### Finding the pressure that gives Ba2CuI2Cl4 (I4/mmm) the wanted density of states near the Fermi level

For Ba2CuI2Cl4 (I4/mmm), we want the pressure at which its density of states near the Fermi level equals 0.230 states/eV per atom within 0.007 states/eV per atom. Runs with PBEsol in SIESTA settle this. The crystal structures had been relaxed with PBE before these calculations. Only the settings 0, 1, 2, 3 and 4 GPa were available for the calculations.

Our first run is at 2 GPa, and it comes out at 0.273 states/eV per atom. That is too high, and one run does not tell us which way to go, so a second run follows at 3 GPa. It gives 0.245 states/eV per atom. A linear estimate from the last two runs puts the target near 3.5 GPa, so we run at 4 GPa, the closest setting available, and get 0.226 states/eV per atom. That is close enough to the target of 0.230 states/eV per atom, and the search stops after three runs.